Which of 11 crystals of four elements has a mean nearest-neighbour distance of 2.854 Å, within 0.030 Å? To find out, we run PBEsol calculations in VASP 6.6.1, one candidate per run. For every candidate, we already know the mean atomic mass, listed here:

```
candidate            mean atomic mass (u)
Ti3NbSi4Ge4 (C2)                    53.28
SrCaSn2O6 (Fm-3m)                   46.11
Si3Ge4Pb2C (R3m)                    80.12
MgTiAl2O6 (R-3)                     22.21
GaCuTeO (P3m1)                      69.22
RbSO2F (P2_1/m)                     33.70
Mg3Zn5CdSe9 (P31m)                  67.94
InAg9AuBi (Pm)                     124.30
LaLu5Al2O12 (Cm)                    62.99
ZrSn2Pb3O9 (P4/mmm)                 72.95
Hf2Ge3SnO9 (P3m1)                   55.84
```

Because earlier results for crystals of four elements show a higher mean atomic mass mostly paired with a larger mean nearest-neighbour distance, the mean atomic mass guides which candidate to try.

1. We start with Si3Ge4Pb2C, whose mean nearest-neighbour distance comes out as 2.327 Å.
2. Below the target. Next is InAg9AuBi, whose mean atomic mass is higher at 124.30 u, giving 2.874 Å.

This is the crystal that meets 2.854 Å, and we stop.